Which of 11 crystals of space group I4mm has a formation energy of -3.06 eV/atom, within 0.10 eV/atom? The formation energy is calculated with PBEsol in VASP, one candidate at a time.

We already know the mean atomic mass of all candidates. Here it is:

```
candidate	mean atomic mass (u)
NaLaTiO4	39.1
BaSrTiO4	48.1
CoNiMoSi6	42.5
SrZnRuO4	45.4
V3W2MoSi3	77.9
NbW2Si5Ge	74.8
Ti4V4Mn4FeCo3	53.0
In2Ni3Au	100.4
Nb2V2Si4As3P	54.6
Mg4PbSe2S3	55.9
SrPt2BiP	143.5
```

For crystals of space group I4mm, the mean atomic mass and the formation energy tend to rise together. Earlier results show that a higher mean atomic mass mostly means a higher formation energy. The search follows that hint.

1. The search opens with SrZnRuO4. Its formation energy is -1.47 eV/atom.
2. This is above the target. A candidate with a lower mean atomic mass should help, and NaLaTiO4 has one, at 39.1 u. Its result is -3.05 eV/atom.

This crystal is the one the search was looking for.